At which strain along a shortest lattice vector under uniaxial stress does the effective hole mass of ZrPtSe2S2 (single layer) come to 0.59 mₑ, within 0.01 mₑ? This is answered with calculations using MS2 in GPAW 26.7.0. The choice is limited to 0, +1.5, +3 and +4.5 %, because runs were possible only at these settings.

We start at 0 %, which gives 0.63 mₑ.

With the first run at the limit of the range and its value too high, only the settings on the far side were left to try. +3 % came next and gave 0.56 mₑ.

A linear estimate based on the last two runs points to about +1.7 %. We therefore run at +1.5 %, the closest available setting, and obtain 0.59 mₑ.

The result lies close enough to 0.59 mₑ to count as a match, and the search stopped here.

All of these runs are collected in the following table in the order they were carried out.

```
strain (%),hole mass (mₑ)
0,0.63
3,0.56
1.5,0.59
```